Calculations with PBEsol in the unnamed code are used to find the pressure at which the product of resistivity and mean free path of IrO2 (rutile) comes to 11.880 ×10⁻¹⁶ Ω m², to within 0.006 ×10⁻¹⁶ Ω m². Calculations are available only at 0, 1.5, 3 and 6 GPa.

Starting at 0 GPa, the calculation gives 11.921 ×10⁻¹⁶ Ω m². A value that is too high at the very edge of the range leaves only one direction open. Accordingly, 3 GPa is tried next, with a result of 11.879 ×10⁻¹⁶ Ω m². This is within the tolerance of the target, and the search ends here.